**Picking out one of the crystals that contain bromine by its minimum direct gap**

The question is which of 12 crystals that contain bromine has a minimum direct gap of 2.37 eV, within 0.10 eV. We calculate the minimum direct gap with HSE06@PBE in GPAW 26.7.0, one candidate at a time. The structures weren't relaxed again. They had been relaxed with r2SCAN before. The table gives the mean atomic mass for each candidate, which we have already.

| candidate | structure | mean atomic mass (u) |
|---|---|---|
| Cs2TeBr6 | Fm-3m | 97.0 |
| RbYBr2Cl2 | R3m | 67.5 |
| CsCdBr3 | cubic perovskite | 97.0 |
| Tl6Br5Cl | C2/m | 138.4 |
| LaBr3 | P6_3/m | 94.7 |
| Rb12IBr10Cl | C2/m | 82.8 |
| CaBrCl | Cmmm | 51.8 |
| Ca2Br3Cl | Pm | 59.2 |
| Na4Br3Cl | Pm-3m | 45.9 |
| Cs2PtBr6 | Fm-3m | 104.5 |
| Rb2SeBr6 | Fm-3m | 81.0 |
| K2AgSbBr6 | Fm-3m | 78.7 |

Earlier results for crystals that contain bromine show that those with a higher mean atomic mass mostly have a smaller minimum direct gap. That gives us a way to choose the next candidate.

For the first run we take Cs2TeBr6 and get 2.94 eV. We're over the target, so the next candidate should have a higher mean atomic mass. Cs2PtBr6 has 104.5 u, and it comes out at 2.40 eV. This is close enough to the target of 2.37 eV, so the search can stop with this crystal.